Among 9 crystals that contain zirconium, a crystal with a formation energy of −0.6957 eV/atom, within 0.1000 eV/atom, is sought. Calculations with r2SCAN in the unnamed code are carried out for one candidate after another. Earlier calculations provide the mean nearest-neighbour distance of every candidate. The values are shown below.

<table>
<tr><th>candidate</th><th>mean nearest-neighbour distance (Å)</th></tr>
<tr><td>ZrAg5 (P4/mmm)</td><td>2.896</td></tr>
<tr><td>ZrTi3Al3Ga (Pm)</td><td>2.802</td></tr>
<tr><td>Zr2Fe (I4/mcm)</td><td>2.698</td></tr>
<tr><td>ZrO (rock salt)</td><td>2.288</td></tr>
<tr><td>Zr5C2N3 (P-6m2)</td><td>2.330</td></tr>
<tr><td>Ba3ZrPb2O9 (P4/mmm)</td><td>2.294</td></tr>
<tr><td>Zr2Nb3N5 (R-3m)</td><td>2.232</td></tr>
<tr><td>ZrSi2 (fluorite)</td><td>2.723</td></tr>
<tr><td>Zr4Si7Ge (Cm)</td><td>2.581</td></tr>
</table>

Among crystals that contain zirconium, a larger mean nearest-neighbour distance has mostly been found together with a higher formation energy in earlier results, and the selection was guided accordingly.

For the first candidate, Zr2Nb3N5, a value of −1.4494 eV/atom is found. The last value lies below the target. Moving to a larger mean nearest-neighbour distance, Zr5C2N3 (2.330 Å) is calculated, and −1.0659 eV/atom is obtained. With the result too low, Zr4Si7Ge is taken next, as its mean nearest-neighbour distance of 2.581 Å is larger. It gives −0.6508 eV/atom. The target −0.6957 eV/atom is thereby met, so this crystal was taken as the one looked for.